### Finding the strain along [111] under uniaxial stress that gives AlP (zinc blende) a target band gap

I searched for the strain along [111] under uniaxial stress that gives AlP (zinc blende) a band gap of 1.49 eV, accepting a deviation of 0.01 eV. All runs used LDA with PySCF 2.15.1. Structural relaxation was carried out separately, with r2SCAN, prior to these calculations. Calculations can only be run at the following settings: 0, +1.2, +2.4 and +3.6 %.

At 0 %, the calculation gives 1.56 eV. Since the starting point was an extreme setting and the result was too high, the search can only move in one direction. The next candidate is +1.2 %, and it yields 1.53 eV. Linearly, the target would be reached at about +2.8 %. The nearest setting available is +2.4 %, and it yields 1.49 eV. This lies within the tolerance, so the search ends here.